### Screening of films with (100) faces that contain tin for a target surface energy

Target: a surface energy of 0.95 J/m², within 0.05 J/m². Candidates: 15 films with (100) faces that contain tin. Method: PET-OMAD-S in UPET, one candidate per run. Values of mean nearest-neighbour distance for each candidate, from earlier calculations, are listed below.

```
candidate	crystal structure	film	mean nearest-neighbour distance (Å)
CuAu3Sn4(100)	C2/m	16.2 Å	2.665
Rh2Sn(100)	Pnma	8.3 Å	2.583
Au2SnTe3(100)	Imm2	4.6 Å	2.670
Cu3Sn(100)	Pmmn	8.5 Å	2.589
Sn2Pb3Te4Se(100)	I4mm	8.9 Å	2.974
SnPb4Se5(100)	I4/mmm	6.4 Å	2.860
SnSiO4(100)	P-42_1m	6.7 Å	1.791
LaCu2Sn2(100)	P4/nmm	9.0 Å	2.679
WGeSn(100)	C2/m	13.0 Å	2.724
Si2GeSnC2(100)	I-4m2	5.3 Å	2.003
Sn3TeSe2(100)	Immm	4.4 Å	2.775
BeCdSn2P4(100)	I-4	8.5 Å	2.333
Sn(100)	I4/mmm	7.9 Å	3.159
Cu2AuSn(100)	Ama2	4.3 Å	2.588
Al3Sn(100)	I4/mmm	10.6 Å	2.927
```

Earlier results for films with (100) faces that contain tin show that those with a larger mean nearest-neighbour distance mostly have a lower surface energy. This guides the choice of candidates.

1. For Rh2Sn(100), the first candidate, the calculated surface energy is 1.72 J/m².
2. The result exceeds the target. The next candidate has a larger mean nearest-neighbour distance: Sn(100) (3.159 Å), which gives 0.59 J/m².
3. A linear estimate from the last two results gives a mean nearest-neighbour distance of roughly 2.975 Å. The closest remaining candidate is Sn2Pb3Te4Se(100) (2.974 Å), with a result of 0.29 J/m².
4. Contrary to expectation, Sn2Pb3Te4Se(100) lies further from the target. Factors other than the mean nearest-neighbour distance evidently matter, and the search goes on. Since the value is below the target, Cu2AuSn(100) is chosen next for its smaller mean nearest-neighbour distance of 2.588 Å. It yields 0.98 J/m².

This crystal is the one sought, and the search ends.